Screening crystals that contain niobium by bulk modulus

Among 12 crystals that contain niobium, I looked for one with a bulk modulus of 304.53 GPa to within 6.00 GPa, running PET-OMAD-S in UPET 0.3.1 on one candidate after the other.

Earlier calculations already provide the formation energy of all candidates:

| candidate | structure | formation energy (eV/atom) |
|---|---|---|
| HfNb3B8 | P6/mmm | −0.859 |
| NbMo2CN2 | P-6m2 | −0.743 |
| Nb2SiC | Pmc2_1 | −0.260 |
| NbVC2 | R3m | 0.116 |
| Ti3NbSi8 | Pmm2 | −0.641 |
| HfTa2Nb2C5 | P-1 | −0.756 |
| NbC | zinc blende | 0.037 |
| HfTa2Nb2N5 | I4/mmm | −1.318 |
| Nb3Ag | P2/m | 0.162 |
| Ta3Nb2VN6 | P321 | −1.290 |
| Ta3Nb5N8 | Imm2 | −1.324 |
| NbSi4C5 | P3m1 | −0.094 |

In earlier results for crystals that contain niobium, the formation energy and the bulk modulus mostly move in opposite directions. A higher formation energy therefore points to a lower bulk modulus, and that guides the choice.

First up is Nb3Ag. Its bulk modulus comes out at 149.39 GPa. That is too low, so the next pick has a lower formation energy: Ta3Nb2VN6, with −1.290 eV/atom. It gives 285.81 GPa. The last result lies below the target. Going to a lower formation energy, the choice is Ta3Nb5N8 with −1.324 eV/atom, giving 301.74 GPa. That is within the tolerance, so this crystal is the one being looked for.